We look for the pressure that gives AgInTe2 (P-4m2) a mean nearest-neighbour distance of 2.8172 Å, within 0.0020 Å. Each run is a PBE calculation in VASP. Runs were possible at a fixed set of settings only. These were 0, 0.5, 1 and 1.5 GPa.

We start at 1 GPa. The result is 2.7920 Å. It is known that pressure usually brings the atoms closer together. With the value too low, the search turns to 0.5 GPa. The result there is 2.8040 Å.

Draw a straight line through the last two points. It reaches the target near −0.05 GPa. At 0 GPa, the nearest option, the result is 2.8168 Å. This is close enough to the target of 2.8172 Å. The search stops after three runs.